### The maximum zone-centre vibration frequency of MnNi6Pt (Fm-3m) as a function of share of Ni replaced by Co

Calculations with MACE-MPA-0, done in MACE, are used to find the share of Ni replaced by Co at which the maximum zone-centre vibration frequency of MnNi6Pt (Fm-3m) comes to 243.25 cm⁻¹, within a tolerance of 2.00 cm⁻¹. For reference, the available settings are 33.3, 66.7, 83.3 and 100 %, and no others.

The search starts at 33.3 %, with a result of 275.63 cm⁻¹.

A value above the target at the outermost setting leaves settings on one side only. The next, 83.3 %, yields 243.38 cm⁻¹.

This lies within the tolerance, so the search ends after two runs.